For AlGa5As5P (P3m1), we vary the strain along [1-100] under uniaxial stress and calculate the volume per atom with GFN1-xTB in tblite until it meets 23.558 Å³, within 0.009 Å³. Our setup supports runs at 0, +0.5, +1 and +1.5 % only.

At 0 %, the first calculation yields 23.383 Å³. The value so far is too low. Since stretching a crystal usually gives it more volume, the search moves to +0.5 %, which gives 23.445 Å³. The last two runs, joined by a straight line, point to roughly +1.41 %. At +1.5 %, the nearest available setting, the result is 23.560 Å³. With the result inside the tolerance around the target of 23.558 Å³, the search finishes after three runs.

The following table collects every run from this report in the order of execution.

```
strain (%)  volume per atom (Å³)
0                         23.383
0.5                       23.445
1.5                       23.560
```